### Finding the biaxial strain in the (001) plane that gives VGaSe2S2 (P-4m2) a chosen density

The aim is to find the biaxial strain in the (001) plane at which VGaSe2S2 (P-4m2) has a density of 4.189 g/cm³, within 0.010 g/cm³. The runs were made with PBE+D3(BJ) in GPAW. Calculations can be run only at the settings -4.5, -3, -1.5 and 0 %, so the answer has to be taken from among these values.

The result of the first run, at −4.5 %, is 4.282 g/cm³.

It is known that stretching a crystal usually lowers its density. As the value obtained so far is too high, the search moves to −1.5 %, and the result there is 4.098 g/cm³.

Drawing a straight line through the two latest points puts the target at roughly −3.0 %. At −3 %, the nearest available setting, the result is 4.186 g/cm³.

This is within the tolerance of the target, so the search ends after three runs.

The following table records each of these runs in sequence, from the first to the last.

| strain (%) | density (g/cm³) |
|---|---|
| −4.5 | 4.282 |
| −1.5 | 4.098 |
| −3 | 4.186 |